Which pressure yields the wanted mean nearest-neighbour distance for TaWSe2S2 (P3m1)

Task: find the pressure at which the mean nearest-neighbour distance of TaWSe2S2 (P3m1) reaches 2.441 Å, within 0.001 Å. Calculations with LDA in GPAW 26.7.0 answer this. Runs are possible only at 0, 2, 4 and 6 GPa.

At 6 GPa, the first result is 2.435 Å. The value so far is too low. Since pressure usually brings the atoms closer together, the next setting is 2 GPa. It gives 2.448 Å. By a linear estimate, the target lies near 4.2 GPa. The next run uses the nearest setting, 4 GPa, and returns 2.441 Å. Close enough to 2.441 Å. The search stops after three runs.

The table gives every run, in order of execution.

```
pressure (GPa)	mean nearest-neighbour distance (Å)
6	2.435
2	2.448
4	2.441
```